This search covers 12 crystals that contain aluminium. The goal is a bulk modulus of 145 GPa, within 4 GPa. Each candidate is calculated in turn with PET-OMat-S in UPET. Previously calculated values of the mean nearest-neighbour distance are shown below. Each row is one candidate.

| candidate | mean nearest-neighbour distance (Å) |
|---|---|
| Al7As6P (R3m) | 2.4588 |
| Al3PN2 (P3m1) | 1.9992 |
| Ti3Al6Ni2W (P2/m) | 2.5664 |
| Al3Ga4Sb7 (R3m) | 2.6917 |
| AlIn2SbAs2 (Imm2) | 2.6353 |
| Al5Ga5C6N2 (P3m1) | 1.9616 |
| AlGaIn2As2P2 (Pmm2) | 2.4794 |
| Al3BiSb2 (I-4m2) | 2.7195 |
| Y2AlGaCo8 (Cmmm) | 2.4876 |
| AlInAs2 (Pmn2_1) | 2.5217 |
| AlGaInN3 (P4mm) | 2.0144 |
| Li2AlGa2Sn (Cm) | 2.6762 |

The choice of candidate relies on earlier results for crystals that contain aluminium. In those results, the bulk modulus is mostly lower where the mean nearest-neighbour distance is larger. For Ti3Al6Ni2W, the first candidate, the bulk modulus is 135 GPa. This is too low. So a crystal with a smaller mean nearest-neighbour distance is next: AlInAs2, with 2.5217 Å. It gives 57 GPa. AlInAs2 did not follow the tendency. Its result is further from the target. The mean nearest-neighbour distance is not the whole story, and the search goes on. Since the result falls short, the next pick has a smaller mean nearest-neighbour distance: Al5Ga5C6N2 at 1.9616 Å, yielding 145 GPa. The search is complete after three runs. This crystal meets the target.